Question: what biaxial strain in the (001) plane gives SrF2 (fluorite) a volume per atom of 14.895 Å³, within 0.020 Å³? The runs below use LDA as implemented in SIESTA. I can run calculations only at the following settings: -2.4, -1.6, -0.8 and 0 %.

My first run is at 0 %. It gives 15.321 Å³.

My current result is too high, and stretching a crystal usually gives it more volume. I therefore chose -0.8 % and obtained 15.172 Å³.

From a straight line through the last two points, the target lies at roughly -2.29 %. I use -2.4 % and get 14.899 Å³.

This result lies within the tolerance of the target, and I stop after three runs.